The question is at which pressure the band gap of MgCN2 (R-3m) comes to 3.607 eV, within 0.010 eV. It was answered by calculations with AM05 using Quantum ESPRESSO. Prior to these calculations, the structures were relaxed with r2SCAN. Only the values 0, 4, 8, 12 and 16 GPa can be sampled in the calculations.

A first run was made at 0 GPa and gave 3.746 eV.
With the first run placed at the end of the range and its value found to be too high, the settings on one side were excluded. The calculation at 4 GPa followed and gave 3.677 eV.
According to a straight line through the two latest results, the target lies at about 8.1 GPa. At 8 GPa, the nearest possible setting, 3.606 eV was obtained.
The value agrees with the target of 3.607 eV within the tolerance, and the search was therefore stopped after three runs.

The calculations described above are collected in the table that follows, in the order in which they were made.

```
pressure (GPa)  band gap (eV)
0                       3.746
4                       3.677
8                       3.606
```